Selecting one of the crystals of space group P-3m1 by its maximum zone-centre phonon frequency without LO shift

I want to find which of the 15 crystals of space group P-3m1 reaches a maximum zone-centre phonon frequency without LO shift of 278 cm⁻¹, within 20 cm⁻¹. To answer this I calculate one candidate at a time with PET-OMat-S in UPET. Earlier calculations give the volume per atom for each candidate, as follows.

```
candidate    volume per atom (Å³)
MnCdTe2                     26.78
NbAl2Ru3                    14.44
TiTa2CN2                    10.58
Sc2HfN3                     11.56
Hf2Nb                       21.32
Co2PdSi6                    13.85
CaMn3Te4                    25.83
Cr2Si                       11.97
TlIr2Ge2                    18.82
Mg2SnS3                     20.30
MnCrBi2                     23.33
InFe2Rh3                    14.75
Ni3CuAu2Sn6                 19.49
MnPtTe2                     22.23
SrCa2As2                    31.07
```

Earlier results for crystals of space group P-3m1 show that those with a larger volume per atom mostly have a lower maximum zone-centre phonon frequency without LO shift. This relation guides the choice among the candidates.

Starting with CaMn3Te4, I obtain a maximum zone-centre phonon frequency without LO shift of 206 cm⁻¹.

Below the target, so next comes MnPtTe2, whose volume per atom is smaller at 22.23 Å³. It gives 159 cm⁻¹.

Contrary to the rule, MnPtTe2 ends up further from the target. Volume per atom does not decide everything, and the search goes on. Since the result is below the target, I picked a crystal with a smaller volume per atom: TlIr2Ge2, at 18.82 Å³. It gives 270 cm⁻¹.

That settles it: TlIr2Ge2 gives 270 cm⁻¹, which meets the target. Total: three runs.